**Screening of single layers that contain iodine for a target net spin moment per atom**

Among 8 single layers that contain iodine, a crystal with a net spin moment per atom of 1.254 μB within 0.020 μB is sought. The net spin moment per atom is calculated for one candidate at a time, with PBE+D3(BJ) in VASP 6.6.1. The table below lists the mean nearest-neighbour distance of each candidate, taken from earlier calculations.

```
candidate,mean nearest-neighbour distance (Å)
NiI2,2.72
NiICl,2.53
LaCeTeI2,3.17
Ce2TeI2,3.15
NdIO,2.69
MnPbI2Cl2,2.75
Ni3CuI8,2.70
Fe2AsI,2.49
```

For single layers that contain iodine, earlier results indicate that the net spin moment per atom is mostly smaller where the mean nearest-neighbour distance is larger. Candidates are chosen accordingly.

A value of 0.485 μB is calculated for the first candidate, Ni3CuI8.

With the result too low, NiICl is calculated next, as its mean nearest-neighbour distance of 2.53 Å is smaller. The value obtained is 0.667 μB.

As the last value lies below the target, Fe2AsI, with a smaller mean nearest-neighbour distance of 2.49 Å, follows. It yields 1.256 μB.

The target of 1.254 μB is met, so this is the crystal that was looked for.